### A search over the pressure for a chosen volume per atom of ZnGeN2 (R3m)

For ZnGeN2 (R3m), the goal is a volume per atom of 11.76 Å³ within 0.04 Å³, and PET-OMat-S calculations in UPET are used to find the pressure that achieves it. Only the settings 0, 2.5, 5, 7.5 and 10 GPa were available for the calculations, and any answer must be drawn from them.

At 7.5 GPa, the initial run gives 11.39 Å³.

The value so far was too low. Because pressure lowers the volume per atom, the next run used 2.5 GPa, which gave 11.75 Å³. The result falls within the tolerance, which ends the search after two runs.